I sought the strain along [100] under uniaxial stress at which the uniaxial stress of NiO (P4_2/mmc) reaches 4.48 GPa within 0.50 GPa, using PBEsol calculations in the unnamed plane-wave code. Calculations can be carried out only at the following settings: -2, -1, +1 and +2 %.

My first run used -1 % and gave a value of -2.36 GPa. Given that more stretching needs more tensile stress, and that the value so far was too low, the appropriate next setting was +2 %. At this setting I found 4.47 GPa. This is close enough to 4.48 GPa to fall within the tolerance, so no further runs were needed.